## Selecting from crystals that contain palladium by target volume per atom

Calculations with PBE in VASP are run on one candidate at a time to find which of 12 crystals that contain palladium has a volume per atom of 15.5 Å³, within 0.5 Å³. Listed below is the mean atomic mass of each candidate, known beforehand.

```
candidate           mean atomic mass (u)
CoPd (WC type)                      82.7
NiPd3Sb12 (R-3)                    114.9
Nb2VNi2Pd7 (Pmmn)                   91.6
NiPdSiGe (P2_1)                     66.5
SrCoPdBi2 (P2_1/m)                 134.2
PdIrGe (P-62m)                     123.8
Fe2Pd (I4/mmm)                      72.7
Ag3Pd (Cmmm)                       107.5
CaVPd (Pbcm)                        65.8
NaPdPtSb (P3m1)                    111.6
PdO (P4_2/mmc)                      61.2
Pd2PtWSi4 (Pm)                      88.0
```

Earlier results for crystals that contain palladium show that those with a higher mean atomic mass mostly have a larger volume per atom, which guides the choice. First comes SrCoPdBi2. Its volume per atom is 24.9 Å³. Above target. Next is Pd2PtWSi4, whose mean atomic mass is lower, at 88.0 u. It returns 15.1 Å³. This crystal is the one sought, and the search ends.